Determination of the pressure at which TiNi2RuSi8 (Cmmm) attains a target density

It was to be determined at which pressure the density of TiNi2RuSi8 (Cmmm) comes to 4.95 g/cm³ within 0.02 g/cm³. Calculations were performed with VASP 6.6.1 at the PBEsol level. For this search, computations are limited to the settings 0, 4, 8, 12 and 16 GPa.

A first calculation was made at 0 GPa, yielding 4.83 g/cm³.

A value that is too low has been obtained up to this point. Since pressure raises the density, the setting 4 GPa is selected next, and the result is 4.95 g/cm³. This lies within the tolerance, and the search is ended.